## The biaxial strain in the (001) plane at which AlIn2Sb2As (F222) reaches the mean nearest-neighbour distance I was after

Using TPSS in VASP, I looked for the biaxial strain in the (001) plane at which the mean nearest-neighbour distance of AlIn2Sb2As (F222) equals 2.8451 Å to within 0.0020 Å. I could only run the calculations at -3, -1.5, 0, +1.5 and +3 %, so the answer has to come from those settings.

At 0 %, the result is 2.8202 Å. So far the value was too low. It is well established that stretching a crystal usually moves its atoms apart, so the next setting to try was +3 %, and it gave 2.8438 Å. This falls within the tolerance, and I stopped there.